## Finding the biaxial strain in the (0001) plane that gives MgSiO3 (R-3) a prescribed density

At what biaxial strain in the (0001) plane does the density of MgSiO3 (R-3) come to 3.511 g/cm³? A result within 0.010 g/cm³ is accepted, and each run is made with rigid-ion Morse in LAMMPS 22 Jul 2025. Only a limited set of settings is available for the calculations, namely -1.5, 0, +1.5 and +3 %.

A first run is made at 0 %, and a value of 3.602 g/cm³ is obtained.

The next setting is fixed by the observation that stretching a crystal usually lowers its density. As the present value is too high, the run is made at +1.5 %. It gives 3.518 g/cm³. The required value, 3.511 g/cm³, is reproduced within the tolerance, and the search is concluded.